In this example we ask at which strain along [11-20] under uniaxial stress the density of LiNbS2 (P6_3/mmc) reaches 4.505 g/cm³, within 0.004 g/cm³. We answer the question with calculations using PBEsol in GPAW. Only the settings -3.6, -2.4, -1.2 and 0 % are available for the calculations.

We begin at 0 % and obtain 4.413 g/cm³. The current value is too low. From physics we expect the following: stretching a crystal usually lowers its density. Following this, we continue with -2.4 % and obtain 4.472 g/cm³. If we draw a straight line through the last two runs, it meets the target at roughly -3.7 %. We therefore take the nearest available setting, -3.6 %, and obtain 4.503 g/cm³. Since this value is close enough to the target of 4.505 g/cm³, the search is complete. It took three runs.